To identify which of 11 crystals of two elements has a Drude plasma energy of 7.63 eV within 0.20 eV, we calculate the candidates one at a time with LAK in VASP. The following table gives the Fermi velocity of each candidate as obtained in earlier calculations.

| candidate | mean Fermi velocity (×10⁵ m/s) |
|---|---|
| TiAl (P4/mmm) | 4.2 |
| NbC (rock salt) | 8.4 |
| MoC (WC type) | 5.5 |
| VMo (CsCl type) | 5.6 |
| TiH2 (fluorite) | 2.0 |
| VRe (CsCl type) | 5.0 |
| IrRu (WC type) | 5.5 |
| PtRu (WC type) | 3.5 |
| TiFe (CsCl type) | 5.2 |
| LiBi (P4/mmm) | 13.0 |
| VW (CsCl type) | 5.4 |

Earlier results for crystals of two elements show that those with a higher Fermi velocity mostly have a higher Drude plasma energy, and this trend guides the choice among the candidates.

Starting with TiH2, we find a Drude plasma energy of 2.87 eV. The value falls short of the target, and we choose NbC, whose Fermi velocity is higher at 8.4 ×10⁵ m/s. It gives 7.61 eV. This crystal meets the requirement, and no further candidates need checking.